The question here was which of the 9 indium vacancies reaches a defect formation energy of 5.516 eV to within 0.200 eV. I used SevenNet-0 in SevenNet 0.13.0 and calculated the candidates one after the other.

The table below lists the outward shift of the neighbours of each candidate, taken from earlier calculations.

| candidate | crystal structure | defect | mean outward shift of neighbours (Å) |
|---|---|---|---|
| Ga2In2As3P | R3m | In vacancy (next to 3 As and 1 P), cell of 31 atoms | −0.4 |
| ScInN2 | R-3m | In vacancy, cell of 31 atoms | 0.1 |
| AlIn5N6 | R3 | In vacancy (site 1 of 3), cell of 23 atoms | 0.3 |
| In2TeC | R3m | In vacancy (3-fold site), −1% biaxial strain in the (0001) plane, cell of 27 atoms | 0.5 |
| In2SbAs | P3m1 | In vacancy (next to 1 As and 3 Sb), cell of 35 atoms | −0.4 |
| AlIn2N3 | Cm | In vacancy (site 3 of 4), cell of 35 atoms | 0.0 |
| ScIn3O6 | R3 | In vacancy (site 3 of 3), cell of 29 atoms | 0.2 |
| GaInP2 | P-4m2 | In vacancy, cell of 31 atoms | −0.4 |
| Ga2In3As5 | R3m | In vacancy (site 2 of 3), cell of 29 atoms | −0.4 |

Since earlier results for indium vacancies show that a larger outward shift of the neighbours mostly means a higher defect formation energy, I used the outward shift of the neighbours to decide where to look next.

For the In vacancy in In2SbAs, the first candidate, I got a defect formation energy of 1.136 eV.

To bring the result up, I went to the In vacancy in AlIn5N6, which has a larger outward shift of the neighbours (0.3 Å). Its result was 5.611 eV.

This crystal matches the target of 5.516 eV within the tolerance, which ended my search.